We want to find the biaxial strain in the (111) plane at which MgO (rock salt) has a minimum direct gap of 4.62 eV, with a tolerance of 0.02 eV. To do this, we run PBE calculations in CP2K 2026.2 at several settings. The available settings are -3.6, -2.4, -1.2 and 0 %. Any answer therefore has to be one of these values.

We begin at 0 % and obtain 4.22 eV. We started at the edge of the range of settings. That result was too low, which left only the settings on one side as candidates. Of these, −2.4 % came next, with a result of 4.50 eV. From a linear estimate based on the last two runs, about −3.4 % should reach the target. The closest setting available is −3.6 %, giving 4.63 eV. This meets the target: at −3.6 %, the value is 4.63 eV. The search took three runs.